# Crystals of space group Pm that contain arsenic: search by band gap

Problem: which of 10 crystals of space group Pm that contain arsenic has a band gap of 0.24 eV within 0.02 eV? The band gap is calculated one candidate at a time with PBE in GPAW 26.7.0. The atomic positions and cell shapes come from an earlier relaxation with PBEsol. Values of mean atomic mass, already known for all candidates, are as follows.

| candidate | mean atomic mass (u) |
|---|---|
| AlIn3As3P | 78.4 |
| Al4Ga4SbAs7 | 64.6 |
| Al2In2AsP3 | 56.4 |
| Si3GeSn2As8 | 71.0 |
| Al5GaSb3As3 | 66.2 |
| AlGaIn3As2P3 | 68.4 |
| YAlGa2As4 | 69.4 |
| AlGa3BiAs3 | 83.7 |
| Al2Ga2Sb3As | 79.2 |
| Ga3In3Sb3AsP2 | 88.0 |

The choice is guided by earlier results for crystals of space group Pm that contain arsenic, in which a higher mean atomic mass was mostly accompanied by a smaller band gap.

The first run, on AlGaIn3As2P3, yields 0.29 eV. The value is above the target, which calls for a higher mean atomic mass. YAlGa2As4, at 69.4 u, gives 0.25 eV. This crystal is the one sought, and the search ends after two runs.